Which of 12 crystals that contain tungsten has a volume per atom of 13.448 Å³, within 0.100 Å³? We answer this by calculating the volume per atom of one candidate after another with MACE-MPA-0 in MACE. The candidates and their known mean atomic mass are as follows.

```
candidate	structure	mean atomic mass (u)
HfWGe2O8	Cmm2	53.0
TaNbRuW	F-43m	139.7
WMo	Ama2	139.9
WMo4	C2/m	113.5
Hf4W2BN	P-3m1	138.3
CoWGe	P3_112	105.1
NbW2	CdI2 type	153.5
AlPtW6	Pm-3	165.6
MgWPb2O6	Fm-3m	71.9
WPN3	Amm2	51.4
W3TeO12	Pmmm	54.4
VWSi3Ge	Amm2	65.3
```

Earlier results for crystals that contain tungsten link a higher mean atomic mass to a larger volume per atom in most cases, and the candidates are chosen accordingly. Hf4W2BN is calculated first and gives a volume per atom of 16.021 Å³. Since the result exceeds the target, the next candidate has a lower mean atomic mass. This is MgWPb2O6 (71.9 u), which gives 13.214 Å³. Since the result falls short of the target, the next candidate has a higher mean atomic mass. This is CoWGe (105.1 u), which gives 13.381 Å³. It is the crystal that was looked for, and the search ends here.